Among 12 crystals that contain titanium, one with an elastic constant C33 of 239 GPa to within 10 GPa is sought. Candidates are calculated one after another, using PET-OMat-S in UPET 0.3.1.

Earlier calculations give the following values of formation energy for the candidates.

```json
[
  {"candidate": "ZrTi2CN2", "structure": "I4mm", "formation energy (eV/atom)": -1.48},
  {"candidate": "TiMoSe2", "structure": "P-3m1", "formation energy (eV/atom)": -0.51},
  {"candidate": "TiTaAl2", "structure": "I4/mmm", "formation energy (eV/atom)": -0.33},
  {"candidate": "TiSnPbC", "structure": "P3m1", "formation energy (eV/atom)": 0.47},
  {"candidate": "Ti2MnIr", "structure": "P4/mmm", "formation energy (eV/atom)": -0.71},
  {"candidate": "Ti6NbCrC4", "structure": "P-6m2", "formation energy (eV/atom)": -0.55},
  {"candidate": "Ti3NiRh2", "structure": "P-3m1", "formation energy (eV/atom)": -0.60},
  {"candidate": "TiCoNi3Si10", "structure": "R3m", "formation energy (eV/atom)": -0.36},
  {"candidate": "ZrTi4V2N7", "structure": "R3m", "formation energy (eV/atom)": -1.54},
  {"candidate": "TiMoN", "structure": "I4_1md", "formation energy (eV/atom)": -0.86},
  {"candidate": "Ti2NbVCr2N6", "structure": "P-3m1", "formation energy (eV/atom)": -1.06},
  {"candidate": "TiNbCr2N2", "structure": "P4mm", "formation energy (eV/atom)": -0.90}
]
```

For crystals that contain titanium, earlier results indicate that the elastic constant C33 is mostly lower where the formation energy is higher. This trend is used to select the next candidate.

The first candidate is TiTaAl2, with a calculated elastic constant C33 of 196 GPa.

This is below the target, so a crystal with a lower formation energy is taken next: TiMoSe2, with a formation energy of −0.51 eV/atom. It gives 221 GPa.

A linear estimate from the last two results puts the target near a formation energy of −0.64 eV/atom. The nearest remaining candidate is Ti3NiRh2 (−0.60 eV/atom), which yields 240 GPa.

This lies within the tolerance, which identifies this crystal as the one sought.